Using Quantum ESPRESSO 7.5 with PBE+D3(BJ), we search for the number of layers at which the ionisation energy of GaSe (P-6m2) comes to 5.44 eV within 0.03 eV. We can run calculations at 1, 2, 3 and 4 layers, and at no other settings.

The search begins at 1 layer, with a result of 5.83 eV. Next came 3 layers, which gave 5.28 eV. It was chosen because the first run, made at the outermost setting, had produced a value that was too high, leaving only the settings on one side. Since the results at 1 layer and 3 layers bracket the target, the next run is at 2 layers, in between. It yields 5.43 eV. This is close enough to the target of 5.44 eV, within the tolerance, and the search ends after three runs.